The goal is a volume per atom of 14.0 Å³ for Si5GeN8 (Pm), within 0.3 Å³. We change the share of Si replaced by Sn and calculate the volume per atom with PBE, using the unnamed code. Pick the setting from this list: 0, 20, 60, 80 and 100 %. Other values cannot be run.

We start at 80 %. The result is 15.2 Å³. This is too high. One run does not show which way to go. So we make a second run at 60 %. It gives 14.1 Å³. That meets the target of 14.0 Å³. No more runs are needed.